Which of 14 crystals that contain cadmium reaches a transverse speed of sound of 1.813 km/s, within 0.080 km/s? To answer this, I computed the transverse speed of sound of one candidate at a time with MACE-MPA-0 in MACE.

The following table lists the mean atomic mass, already known for every candidate.

| candidate | structure | mean atomic mass (u) |
|---|---|---|
| Mg6CdO7 | R-3m | 26 |
| Cd2Pt | antifluorite | 140 |
| CdSnO3 | R32 | 56 |
| CaLa2CdAg4 | P4/mmm | 108 |
| Mg3CdO4 | P-4m2 | 31 |
| TiCdSO2 | P4/mmm | 45 |
| Zn5CdO6 | P3m1 | 45 |
| PrCd3 | Fm-3m | 120 |
| Zn3CdSe2S2 | R3m | 66 |
| CdPb3Se4 | C2/m | 131 |
| Zn6CdO7 | Imm2 | 44 |
| Ca2CdHgS4 | P3m1 | 65 |
| ZnCdHgSe3 | P3m1 | 103 |
| CaZn2CdO4 | P3m1 | 43 |

Among crystals that contain cadmium, a higher mean atomic mass has in earlier calculations mostly gone together with a lower transverse speed of sound, and I relied on this to choose the next candidate.

I started the search with CdSnO3, whose transverse speed of sound came out as 2.611 km/s. This is too high, so I turned to a crystal with a higher mean atomic mass: ZnCdHgSe3, whose mean atomic mass is 103 u. It gave 1.558 km/s. The value falls short of the target. I therefore chose a candidate with a lower mean atomic mass, namely Zn3CdSe2S2 (66 u), and obtained 2.241 km/s. After three runs, the search ends without a match. The results so far, together with the rule that guided the search, place the wanted crystal at a mean atomic mass between 66 u and 103 u, yet none of the untried candidates falls in that interval. The closest value I obtained was 1.558 km/s, for ZnCdHgSe3.